# Selection of a crystal with a required bulk modulus from crystals of two elements

From a set of 10 crystals of two elements, a crystal with a bulk modulus of 65 GPa (tolerance 6 GPa) is sought. The calculations are carried out with SevenNet-l3i5 in SevenNet, for one candidate at a time.

The volume per atom of each candidate is known from earlier calculations and is listed below.

```
candidate   structure  volume per atom (Å³)
VN          rock salt                   8.8
AlN          wurtzite                  10.6
MgTe         wurtzite                  34.5
NbP           WC type                  16.1
MgPd        CsCl type                  16.2
Al4Co15        P4/mmm                  11.6
Ni3Pd      Cu3Au type                  12.1
ScN          P6_3/mmc                  13.6
MnFe2       CdI2 type                  11.2
SiSn        NiAs type                  23.1
```

Earlier results for crystals of two elements show that those with a larger volume per atom mostly have a lower bulk modulus. This trend guides the choice of the next candidate.

For the first candidate, ScN, the calculation yields 126 GPa. With the value too high, MgPd is chosen next for its larger volume per atom of 16.2 Å³. The calculation returns 97 GPa. That is too high, so the next candidate has a larger volume per atom: SiSn, at 23.1 Å³. It gives 50 GPa. The search ends here without a match. Judging by the results obtained so far and by the rule that guided the search, the crystal sought should have a volume per atom between 16.2 Å³ and 23.1 Å³, yet none of the candidates not yet computed falls within that interval. The closest value found was that of SiSn, at 50 GPa.